# Target defect formation energy: a search through point defects in crystals that contain nitrogen

Of 13 point defects in crystals that contain nitrogen, one was sought with a defect formation energy of 8.3 eV, within 0.4 eV. The defect formation energy was calculated candidate by candidate, using MACE-MPA-0 in MACE. Known from previous calculations, the outward shift of the neighbours of the candidates was as follows.

| candidate | crystal structure | defect | mean outward shift of neighbours (Å) |
|---|---|---|---|
| HfSi2GeSn2N8 | Pm | N vacancy (site 1 of 8), cell of 27 atoms | -0.2 |
| Al2Ga2PN3 | P3m1 | P-on-N antisite (site 2 of 3), cell of 32 atoms | 0.2 |
| Hf2CrCN2 | P3m1 | Cr-on-Hf antisite (next to 3 C and 3 N), cell of 24 atoms | 0.0 |
| Sc2GaIn2N5 | R3m | Ga-on-In antisite (site 2 of 2), cell of 30 atoms | -0.1 |
| Si3Ge3N8 | Imm2 | Si vacancy (4-fold site), cell of 27 atoms | 0.3 |
| WMoN2 | P3m1 | W vacancy (site 2 of 2), cell of 31 atoms | 0.0 |
| Sc5InN6 | Cmmm | N vacancy (site 1 of 4), cell of 23 atoms | 0.0 |
| Ga2AsN | Cm | As vacancy (site 1 of 4), cell of 31 atoms | -0.1 |
| Sc5AlN6 | P2/m | Sc vacancy (site 2 of 3), cell of 23 atoms | 0.1 |
| ScAl2N3 | Immm | Sc-on-Al antisite, cell of 30 atoms | 0.1 |
| Al2GaIn3N6 | Cm | Ga-on-In antisite (site 1 of 3), cell of 36 atoms | -0.2 |
| Y2Sc2InN5 | R3m | Sc-on-Y antisite (site 2 of 2), cell of 30 atoms | -0.1 |
| Zr2Hf3N5 | R-3m | Hf vacancy (site 1 of 2), cell of 29 atoms | 0.1 |

Guide for the choice: in earlier results for point defects in crystals that contain nitrogen, those with a larger outward shift of the neighbours mostly also had a higher defect formation energy.

1. First candidate: the Sc-on-Al antisite in ScAl2N3. Its defect formation energy came out as -1.2 eV.
2. To bring the value up toward the target, a larger outward shift of the neighbours was tried: the Si vacancy in Si3Ge3N8, at 0.3 Å, which gave 8.0 eV.

That matched the target of 8.3 eV within the tolerance, and the search among crystals stopped here.